Tuning NaLi2F3 (P2/m) to a chosen band gap by varying the biaxial strain in the (010) plane

This search asks which biaxial strain in the (010) plane gives NaLi2F3 (P2/m) a band gap of 7.28 eV, within 0.01 eV. The calculations are done with PBEsol in Quantum ESPRESSO. Runs can be done at -1, -0.5, 0, +0.5 and +1 %, but not at any setting in between or beyond.

Our starting point is 0 %, which gives 7.41 eV.

We are above the target, and with only one run we cannot say which way to go. Trying +1 % gives 7.28 eV. That falls close enough to 7.28 eV, and the search is done.